Crystals that contain arsenic: selection by density

The aim is to find, among 12 crystals that contain arsenic, one with a density of 5.185 g/cm³ to within 0.200 g/cm³. Candidates are calculated one after another using CHGNet 0.3.0 in the chgnet package.

Known values of the mean atomic mass for all candidates appear in the table below.

| candidate | structure | mean atomic mass (u) |
|---|---|---|
| In4AsN3 | P-43m | 72.03 |
| Al12SbAs9P2 | Pm | 49.24 |
| NaAsF6 | R-3 | 26.49 |
| Ga3As2P | I-4m2 | 65.00 |
| TlAs | zinc blende | 139.65 |
| AlInAs2 | P-4m2 | 72.91 |
| Al3InAs4 | R3m | 61.93 |
| Li2MnFeAs2O8 | Pmc2_1 | 28.75 |
| Al5InAs6 | P3m1 | 58.27 |
| Ga3InSbAs3 | Cm | 83.81 |
| LiFeAsO4 | Pnma | 28.81 |
| CrNiAs | P-62m | 61.87 |

Previous results show a trend within crystals that contain arsenic: a higher mean atomic mass mostly goes with a higher density. The search uses this to choose.

First in line is Ga3As2P. Its calculated density is 4.782 g/cm³.

The value is below the target. Moving to a higher mean atomic mass, the search turns to AlInAs2 (72.91 u), which gives 4.606 g/cm³.

With AlInAs2, the value moves away from the target despite the rule of thumb, so the mean atomic mass cannot be all that counts. The search proceeds. Since the result falls short of the target, the next candidate is Ga3InSbAs3, with a higher mean atomic mass of 83.81 u. Its result is 5.231 g/cm³.

Since its value falls within the tolerance, this crystal is the one sought.